Candidates among crystals that contain niobium for a chosen volume per atom

Which of 11 crystals that contain niobium has a volume per atom of 10.96 Å³, to within 0.10 Å³? Each candidate is calculated in turn with LAK in VASP 6.6.1.

Known values of mean atomic mass for the candidates are as follows.

```json
[
  {"candidate": "NbCo2Mo (Cmmm)", "mean atomic mass (u)": 76.7},
  {"candidate": "NbAlCo2 (Heusler)", "mean atomic mass (u)": 59.4},
  {"candidate": "TaNb3C4 (Pm-3m)", "mean atomic mass (u)": 63.5},
  {"candidate": "Hf2Ta2NbC5 (Imm2)", "mean atomic mass (u)": 87.2},
  {"candidate": "Nb3Ru2C2N3 (Amm2)", "mean atomic mass (u)": 54.7},
  {"candidate": "TaNb3N4 (Pmm2)", "mean atomic mass (u)": 64.5},
  {"candidate": "TaNb2N3 (I4/mmm)", "mean atomic mass (u)": 68.1},
  {"candidate": "NbWCN (P3m1)", "mean atomic mass (u)": 75.7},
  {"candidate": "TaNbSi2 (Pmmm)", "mean atomic mass (u)": 82.5},
  {"candidate": "NbCo2Ir (Heusler)", "mean atomic mass (u)": 100.7},
  {"candidate": "HfNbCr2N2 (P4mm)", "mean atomic mass (u)": 67.2}
]
```

For crystals that contain niobium, previous results suggest that the volume per atom is mostly larger when the mean atomic mass is higher, and the candidates are chosen with this in mind.

TaNbSi2 is tried first and gives 15.98 Å³. Too high, so Nb3Ru2C2N3 is chosen next for its lower mean atomic mass of 54.7 u. Its result is 11.03 Å³. The search is complete after two runs, as this is the crystal sought.